**The biaxial strain in the (0001) plane at which Ga3InSe4 (P3m1) reaches a given mean nearest-neighbour distance**

The question here is what biaxial strain in the (0001) plane brings the mean nearest-neighbour distance of Ga3InSe4 (P3m1) to 2.5061 Å, within 0.0006 Å. Runs with PBE+D3(BJ) in VASP 6.6.1 are used to find it. Within this data set, results can only be looked up at -1.5, -1, -0.5 and 0 %.

The first setting tried is 0 %, and the result is 2.5139 Å.

Because stretching a crystal usually moves its atoms apart, a value that is too high tells us which side to search next. The next setting is -1 %, with a result of 2.5060 Å.

This is within the tolerance, and the search ends after two runs.